## Strain along [110] under uniaxial stress and the mean nearest-neighbour distance of Cu2ZnSnSe4 (I-4)

The aim is to find the strain along [110] under uniaxial stress at which the mean nearest-neighbour distance of Cu2ZnSnSe4 (I-4) reaches 2.4175 Å, within 0.0006 Å. Calculations with PBEsol in VASP 6.6.1 are used to answer this. Calculations are available only at -2, -1, 0, +1 and +2 %, so the question can be answered only for these settings.

The first run, at +1 %, gives 2.4234 Å. It is known that stretching a crystal usually moves its atoms apart. With the current value too high, the search therefore continues at 0 %, where the result is 2.4212 Å. Drawing a straight line through the two most recent results puts the target near −1.7 %. The closest setting that can be used, −2 %, yields 2.4145 Å. A linear estimate based on the last two results gives about −1.1 %. At −1 %, the nearest available setting, the value is 2.4177 Å. That value is acceptable, and the search is complete.